The question was at which share of Nb replaced by Ta the lattice parameter b of Hf4Nb3C7 (C2/m) reached 3.215 Å, within 0.001 Å. We answered it with rev-vdW-DF2 calculations in CP2K 2026.2. The available settings were 0, 33.3, 66.7 and 100 %. No others could be used.

We started at 33.3 %. The result was 3.219 Å.

The value lay above the target. One run could not tell us which way to move. At 66.7 %, we got 3.215 Å. The target was 3.215 Å, and this result fell within the tolerance. The search ended.